**Finding the share of N replaced by C that gives YSc2Al2InN6 (P1) a chosen lattice parameter b**

For YSc2Al2InN6 (P1), we look for the share of N replaced by C at which the lattice parameter b equals 6.077 Å within 0.007 Å. Each run uses SevenNet-l3i5 in SevenNet 0.13.0. The calculations cover only the settings 0, 5.56, 8.33 and 16.67 %.

A first calculation at 0 % returns 6.024 Å. The search begins at one end of the available settings. The result lies below the target, which points the search inward. The run with 5.56 % follows and gives 6.053 Å.

Drawing a straight line through the last two results, we expect the target at about 10.2 %. The nearest setting we can use is 8.33 %, which yields 6.073 Å. The value falls within the tolerance, which concludes the search.

The following table lists every run described above, in the order in which it was made.

| share replaced (%) | b (Å) |
|---|---|
| 0 | 6.024 |
| 5.56 | 6.053 |
| 8.33 | 6.073 |